Take CsI (rock salt). We change its share of I replaced by Br until the transverse speed of sound is 1.102 km/s, within 0.007 km/s. The calculations are PBEsol, done in Quantum ESPRESSO. The catch is that runs exist for 0, 25, 50, 75 and 100 % and for nothing in between.

The search begins at 100 %, which gives 1.218 km/s.

With the extreme setting yielding an excessive value in the first run, the remaining candidates all lie on a single side. The subsequent calculation at 50 % returns 1.137 km/s.

The last two runs define a straight line. That line reaches the target around 28 %. So we go to 25 %, which gives 1.102 km/s.

This meets the target 1.102 km/s within the tolerance. No more runs are needed.